I had 11 crystals that contain antimony and wanted one with an elastic constant C11 of 198 GPa, give or take 10 GPa. Using rev-vdW-DF2 in VASP 6.6.1, I calculated the elastic constant C11 for one candidate after another. Before choosing, it helps to look at the volume per atom of the candidates, which earlier calculations have already supplied. The table below gathers them.

```
candidate	structure	volume per atom (Å³)
B2SbN3	P6_3/mcm	10.815
AlSb	wurtzite	29.850
BiSbTe3	R3m	33.708
ScPtSb	half-Heusler	21.417
ScPdSb	half-Heusler	21.232
BSbN2	P-3m1	14.045
ScSbSe3	R3m	25.420
Sb4Se3	R-3m	28.234
BSb	P-6m2	22.853
BiSbSe3	R3m	27.999
ScNiSb	half-Heusler	18.734
```

For crystals that contain antimony, earlier results show a clear tendency: a larger volume per atom mostly comes with a lower elastic constant C11. I let this guide the choice.

First up is BSbN2, with an elastic constant C11 of 360 GPa. The result is above the target, so I picked ScPdSb, whose volume per atom is larger at 21.232 Å³. It gives 153 GPa. Fitting a straight line to the last two results suggests a volume per atom of about 19.670 Å³. The nearest remaining candidate, ScNiSb with 18.734 Å³, gives 203 GPa. That meets the target of 198 GPa, so this crystal is the one.